For BP (wurtzite), the pressure is sought that gives an elastic constant C33 of 411.05 GPa to within 5.00 GPa. Each setting is evaluated with PET-OMAD-S in UPET 0.3.1. Calculations are available only at 0, 4, 8 and 16 GPa, so the question can be answered only for these settings.

The search begins at 16 GPa, where the result is 509.69 GPa. Because the opening run at the extreme end of the range already produced a value above the target, the search could move in one direction only. At 4 GPa the result was 440.53 GPa. A linear estimate based on the last two results gives about -1.1 GPa. At 0 GPa, the nearest available setting, the value is 412.00 GPa. In total three runs were needed, as this result falls within the tolerance.

Listed in the table that follows are all of the runs discussed above, from first to last.

```
pressure (GPa)  C33 (GPa)
16                 509.69
4                  440.53
0                  412.00
```